The task is to find, among 14 crystals of space group P2/m that contain silver, one whose formation energy is 0.248 eV/atom to within 0.050 eV/atom. Each candidate is calculated separately with r2SCAN in VASP 6.6.1.

The mean atomic mass of every candidate is already known and is listed below.

| candidate | mean atomic mass (u) |
|---|---|
| GaInAg2O4 | 58.03 |
| Al3Cu2Ag | 52.65 |
| ScAg2BiS4 | 74.74 |
| Ta3Ag | 162.68 |
| ScInAg2S4 | 62.97 |
| Nb3Ag | 96.65 |
| ScAg2SbS4 | 63.84 |
| LiGa2Ag | 63.56 |
| Al8CoNi4Ag | 44.10 |
| InAgAu2Sn4 | 136.43 |
| AgW3 | 164.85 |
| Al6Cu2Ag | 44.09 |
| Al3Ni2Ag | 51.03 |
| AgMo3 | 98.93 |

The choice is guided by earlier results for crystals of space group P2/m that contain silver, in which a higher mean atomic mass mostly comes with a higher formation energy. For the first candidate, ScAg2SbS4, the calculation gives -0.801 eV/atom. To bring the value up, we pick a crystal whose mean atomic mass is higher: InAgAu2Sn4, at 136.43 u. The result is -0.013 eV/atom. A straight line through the last two results puts the target at a mean atomic mass of about 160.47 u. Among the remaining candidates, Ta3Ag comes nearest, with 162.68 u, and gives 0.257 eV/atom. This is the crystal we were looking for, so the search ends here.